Films with (010) faces screened by net spin moment per atom

The search covers 11 films with (010) faces. Goal: a net spin moment per atom of 1.8 μB, within 0.1 μB. Each candidate is run separately with PBE in VASP 6.6.1. Before these calculations, all structures had been relaxed with PBEsol.

The density of states near the Fermi level of every candidate is known from earlier calculations and listed below.

```
candidate        crystal structure                     film  DOS within 0.2 eV of the Fermi level (states/eV per atom)
Fe3Te4Se2(010)                   –   9 Å, Se at the surface                                                        0.7
MnFe2Ni3B6(010)                  –   9 Å, Mn at the surface                                                        0.4
NbMn(010)                        –  11 Å, Mn at the surface                                                        1.0
Nb5Mn3Cr2(010)                   –  11 Å, Cr at the surface                                                        1.1
Fe3Te4S2(010)                    –    9 Å, S at the surface                                                        0.7
Fe2Co(010)                       –   8 Å, Fe at the surface                                                        0.9
FeCoNi(010)                   Imm2                    5.3 Å                                                        1.2
CoNiPt(010)                   Imm2                    8.9 Å                                                        1.3
AlCo2Ir(010)                  Immm                    8.2 Å                                                        1.1
FeTe2(010)                       –   9 Å, Te at the surface                                                        0.9
FeNiB(010)                       –   8 Å, Fe at the surface                                                        0.8
```

In earlier results on films with (010) faces, densities of states near the Fermi level and net spin moments per atom mostly rise together: a higher density of states near the Fermi level, a larger net spin moment per atom. That guides the choice.

1. Starting with FeTe2(010) gives 0.3 μB.
2. The last result is below the target, so the search moves to a higher density of states near the Fermi level. FeCoNi(010), with 1.2 states/eV per atom, gives 1.8 μB.

That matches 1.8 μB within the tolerance, so this is the crystal.